**Search for a target formation energy among crystals that contain niobium**

The search covers 10 crystals that contain niobium, with the goal of a formation energy of −1.140 eV/atom to within 0.050 eV/atom. Candidates are calculated one by one with rVV10 as implemented in Quantum ESPRESSO 7.5. For each candidate, the volume per atom has already been calculated. These values are given in the table that follows.

| candidate | structure | volume per atom (Å³) |
|---|---|---|
| Nb2GaC | P6_3/mmc | 14.81 |
| NbS2 | R3m | 19.97 |
| NbVN2 | P-6m2 | 10.09 |
| NbGaN2 | P3m1 | 13.04 |
| NbAlN2 | P3m1 | 12.39 |
| Ta2NbN3 | P-6 | 11.79 |
| Nb4Te3 | R-3m | 22.30 |
| NbW7 | Im-3m | 16.56 |
| NbVN2 | P3m1 | 12.23 |
| NbAs | I4_1md | 18.24 |

Earlier results for crystals that contain niobium show that those with a larger volume per atom mostly have a higher formation energy. This guides the choice of candidates.

The first calculation is made for NbW7 and yields −0.038 eV/atom. The value exceeds the target. The next choice is NbVN2 (P-6m2), which has a smaller volume per atom of 10.09 Å³, and the calculation gives −1.151 eV/atom. Since this result is within the tolerance of the target value, the search among the candidates is complete.